### Crystal selection by longitudinal speed of sound among crystals of three elements

Using SevenNet and SevenNet-0, the longitudinal speed of sound is calculated for candidates from a set of 9 crystals of three elements, one at a time, until a value within 0.20 km/s of 8.91 km/s is found.

The following table gives the mean atomic mass of every candidate, which is available in advance.

| candidate | structure | mean atomic mass (u) |
|---|---|---|
| Pd3RuSi8 | Pm-3m | 54 |
| In2Pd3Bi2 | C2/m | 138 |
| ZrSi2C3 | P6_3mc | 31 |
| Hf2TiC3 | Immm | 73 |
| NbFe6Si6 | P6/mmm | 46 |
| MnFe2Ni9 | P-3m1 | 58 |
| Ga2InSb3 | Cm | 103 |
| Si3Ge3N8 | C2 | 30 |
| ZrGeO4 | I-4m2 | 38 |

Selection rule, valid for crystals of three elements: a higher mean atomic mass mostly indicates a lower longitudinal speed of sound, according to earlier results.

Run 1, NbFe6Si6: 6.51 km/s.

The value is too low. Si3Ge3N8, with its lower mean atomic mass of 30 u, is calculated next and yields 8.97 km/s.

This is the crystal that was looked for. No further candidates are examined.